# The pressure at which IrO2 (rutile) attains a given elastic constant C11

To determine the pressure at which IrO2 (rutile) attains an elastic constant C11 of 365.2 GPa, within 2.0 GPa, a series of PBEsol calculations was carried out in VASP. Only the settings 0, 3, 6, 9 and 12 GPa can be examined, as the runs are restricted to these values.

At 0 GPa, the initial run yields 332.5 GPa. With the first run placed at one end of the range of settings and its result too low, the remaining candidates all lay on one side, and the following run, at 6 GPa, gave 354.3 GPa. A straight line through the last two results reaches the target at about 9.0 GPa. The nearest available setting is 9 GPa, which gives 364.0 GPa. This lies within the tolerance, and the search ended there.

The complete series of runs, in the order in which it was carried out, is given in the following table.

```
pressure (GPa)  C11 (GPa)
0                   332.5
6                   354.3
9                   364.0
```